## Tuning the maximum zone-centre phonon frequency without LO shift of SrTiO3 (P4mm) by pressure

The study seeks the pressure at which SrTiO3 (P4mm) has a maximum zone-centre phonon frequency without LO shift of 651.6 cm⁻¹, within 5.0 cm⁻¹. We run PBEsol in Quantum ESPRESSO to find it. Runs are available at 0, 5, 10, 15 and 20 GPa and at no other setting.

Our first run uses 0 GPa and returns 547.6 cm⁻¹.

The opening run at the edge of the range returns a value below the target. That leaves settings on one side only, and 5 GPa comes next, with a result of 564.2 cm⁻¹.

The last step goes the right way but not far enough, so we continue to 10 GPa. It gives 593.4 cm⁻¹.

The linear estimate from the last two runs points to about 20.0 GPa, so we run at 20 GPa, the closest available setting. It yields 648.3 cm⁻¹.

This falls inside the tolerance, and no further run is needed.